**Searching among crystals that contain aluminium for a given mean nearest-neighbour distance**

The goal is a crystal with a mean nearest-neighbour distance of 1.864 Å, within 0.030 Å, from among 11 crystals that contain aluminium. Each candidate is computed separately using SevenNet-0+D3(BJ) in SevenNet.

The table gives the known mean atomic mass for every candidate.

| candidate | mean atomic mass (u) |
|---|---|
| Al3GaO6 (R-3) | 25 |
| AlInP2 (P-4m2) | 51 |
| AlGa3In2N6 (P3m1) | 46 |
| AlB3N4 (Imm2) | 14 |
| Al3Tl3TeSe5 (Cm) | 101 |
| BaAl2SnO6 (R32) | 41 |
| GaAlAs2 (R3m) | 62 |
| Al2SbAs (P3m1) | 63 |
| Al4Te2SeS (P3m1) | 59 |
| LaLuAl2O6 (Pm) | 46 |
| AlH3 (Pnnm) | 8 |

Previous results for crystals that contain aluminium relate the two properties. Those with a higher mean atomic mass mostly have a larger mean nearest-neighbour distance, and this directs the choice.

Starting with Al4Te2SeS, the result is 2.501 Å.

The result exceeds the target. The next candidate should have a lower mean atomic mass, and AlB3N4, at 14 u, is chosen. It yields 1.500 Å.

A linear estimate places the target at a mean atomic mass of about 30 u. Among those not yet calculated, Al3GaO6 comes closest with 25 u. It yields 1.873 Å.

This crystal is the one sought, and the search ends.